Using SevenNet-0 in SevenNet, we compute the maximum zone-centre phonon frequency without LO shift of 10 crystals that contain titanium one by one until a candidate reaches 651 cm⁻¹ within 9 cm⁻¹.

We list the mean nearest-neighbour distance of all candidates, taken from earlier calculations, in the table below.

```
candidate   structure  mean nearest-neighbour distance (Å)
Y2TiAlO6       P4/mmm                               2.0301
HfTi2CN2         Imm2                               2.1504
HfTi2TaO8        C2/m                               2.0086
HfTi3CN3         P4mm                               2.1079
TiRuO4        P-42_1m                               1.9488
ZrTiSiGe         Pmm2                               2.6898
Ti2N2O         Cmc2_1                               1.8667
TiMoB3           Cmcm                               1.9938
Ti2Nb3C2N3       Amm2                               2.2130
HfTiPb2O6       Fm-3m                               2.1702
```

The choice of candidates follows a trend seen in earlier results for crystals that contain titanium. In these, a larger mean nearest-neighbour distance usually comes with a lower maximum zone-centre phonon frequency without LO shift.

TiMoB3 comes first, with a calculated maximum zone-centre phonon frequency without LO shift of 784 cm⁻¹. To bring the value down, we move to Ti2Nb3C2N3, which has a larger mean nearest-neighbour distance (2.2130 Å). Its result is 575 cm⁻¹. From a straight line through the two most recent results, the target corresponds to a mean nearest-neighbour distance of about 2.1333 Å. The closest remaining crystal is HfTi2CN2 (2.1504 Å), with a result of 566 cm⁻¹. With HfTi2CN2, the value moves the wrong way, which shows that factors besides the mean nearest-neighbour distance matter. We proceed with further candidates. To bring the value up, we move to HfTi2TaO8, which has a smaller mean nearest-neighbour distance (2.0086 Å). Its result is 647 cm⁻¹. This crystal is therefore the one we look for, and the search ends.